We look for the strain along [1-100] under uniaxial stress at which In6SbAs4P (R3) has a volume per atom of 29.986 Å³. A difference of 0.010 Å³ is allowed. The runs use MACE-MPA-0 in MACE. Only a fixed set of settings can be used. These are -1, -0.5, 0, +0.5 and +1 %.

At 0 %, the first run gives 30.037 Å³. So far the result is too high. Because stretching a crystal usually gives it more volume, the next setting is -0.5 %. It gives 29.981 Å³. The result lies within the tolerance of the target value. We stop.